Finding the biaxial strain in the (110) plane at which TiN (rock salt) reaches a set density

This search looks for the biaxial strain in the (110) plane at which the density of TiN (rock salt) equals 5.46 g/cm³ within 0.01 g/cm³. Each run is an MEAM calculation in LAMMPS. The available settings are -2, -1, 0, +1 and +2 %. I cannot run the calculation at any other value.

The first run, at 0 %, gives 5.38 g/cm³. The value so far is too low. Since stretching a crystal usually lowers its density, I moved to -2 %, which gave 5.53 g/cm³. Drawing a straight line through the last two points, I expect the target at about -1.1 %. The run at -1 %, the nearest setting, gives 5.46 g/cm³. The search is complete after three runs, as the result falls within the tolerance.